## Pressure and the effective electron mass of BaSnO3 (cubic perovskite)

PBE calculations in VASP locate the pressure that gives BaSnO3 (cubic perovskite) an effective electron mass of 0.128 mₑ, within 0.004 mₑ. The available runs cover 0, 5, 10 and 20 GPa and no settings in between.

A first calculation at 5 GPa returns 0.163 mₑ.
Too high. Since one point does not fix the direction, a second run at 0 GPa follows and yields 0.129 mₑ.
This lies within the tolerance around the target of 0.128 mₑ, so the search stops after two runs.